### Looking through crystals of space group C2/m that contain copper for a given bulk modulus

Let's find which of 9 crystals of space group C2/m that contain copper reaches a bulk modulus of 154 GPa, within 2 GPa. The bulk modulus of each candidate comes from PET-OMat-S in UPET, one at a time. We can start from what earlier calculations tell us, namely the formation energy of each candidate:

```
candidate    formation energy (eV/atom)
Al2CuAg2                         −0.070
Al4Cu5Ir                         −0.234
NiCu6                             0.001
V2Co3Cu3                          0.005
TaCu                              0.245
Cu5Au2                           −0.006
CuAu4                            −0.022
Co2Cu4Ag                          0.183
Mn2Al6Cu3Re                      −0.222
```

So for crystals of space group C2/m that contain copper, the earlier results suggest a rule: when the formation energy is higher, the bulk modulus is mostly higher too. We use that to pick candidates.

For the first run we take CuAu4 and get 134 GPa. Too low. We go to a higher formation energy and take V2Co3Cu3, whose formation energy is 0.005 eV/atom. That gives 185 GPa. We're over the target, so the next candidate should have a lower formation energy. Cu5Au2 has −0.006 eV/atom, and it comes out at 135 GPa. We're under the target, so the next candidate should have a higher formation energy. NiCu6 has 0.001 eV/atom, and it comes out at 153 GPa. So this crystal is the match, and the search ends after four runs.